At which biaxial strain in the (001) plane does the volume per atom of AlGa2InO6 (Cm) reach 11.269 Å³, within 0.010 Å³? Calculations with PBEsol in VASP answer this. Runs can only be done at 0, +0.5, +1 and +1.5 %. Nothing in between is available.

A first run at +1.5 % gives a value of 11.429 Å³. The value so far is too high. Since stretching a crystal usually gives it more volume, the next run moves to +1 %, which gives 11.350 Å³. Joining the last two results by a straight line gives about +0.49 % for the target. At +0.5 %, the nearest setting, the result is 11.272 Å³. This lies within the tolerance, and the search ends.